Finding the biaxial strain in the (010) plane at which Mn5FeSn2 (Amm2) reaches a target net spin moment per atom

The question for Mn5FeSn2 (Amm2) is this: at which biaxial strain in the (010) plane does its net spin moment per atom come to 1.566 μB, within 0.010 μB? Calculations with LDA in CP2K 2026.2 will tell us. Before these calculations were made, the crystal structures had been relaxed with a different method, PBE. The only settings at which we can run the calculation are -2.4, -1.2, 0, +1.2 and +2.4 %.

Starting at 0 %, we obtain 1.476 μB. Since the result is too low and one point does not reveal the direction, we try −1.2 % next and obtain 1.414 μB.

The straight line through the two most recent runs crosses the target at about +1.7 %. Taking the closest available setting, +1.2 %, we find 1.561 μB. This meets the target of 1.566 μB within the tolerance, which brings the search to an end.